### Mean nearest-neighbour distance of GeO2 (rutile) as a function of pressure, and where it meets the target

We want to know at which pressure the mean nearest-neighbour distance of GeO2 (rutile) comes to 1.85 Å, give or take 0.01 Å. The calculations were done with rigid-ion Morse in LAMMPS. I should say that runs are possible at 0, 4, 8 and 16 GPa and at nothing in between.

At 0 GPa, the first calculation gave 1.90 Å. The value so far is too high. Since pressure usually brings the atoms closer together, the next setting belongs on the side that corrects this, so I tried 8 GPa, which gives 1.87 Å.

The linear estimate from the two latest runs is about 13.3 GPa. At 16 GPa, the nearest setting available, the result was 1.85 Å. This result is close enough to 1.85 Å, so no further runs are needed. The search took three runs in total.

I have collected all of these runs in the table below, kept in the order in which they were made.

```
pressure (GPa)	mean nearest-neighbour distance (Å)
0	1.90
8	1.87
16	1.85
```